Sought is the thickness of a film with (11-20) faces at which MgZnCd2S4 (P3m1) has an electron affinity of 3.950 eV (within 0.010 eV). Calculations with PBEsol in Quantum ESPRESSO 7.5 are used for this. Only the settings 4, 6, 8 and 10 Å can be used for the runs.

A first run at 4 Å gives 3.564 eV. Too low a value was returned by the first run, made at an extreme setting. This left settings on a single side, of which 8 Å was taken next. It gave 3.920 eV. Since the last step was in the right direction but too small, 10 Å is calculated next, yielding 3.954 eV. The result lies close enough to the target, and no further runs are needed. In total, three runs were made.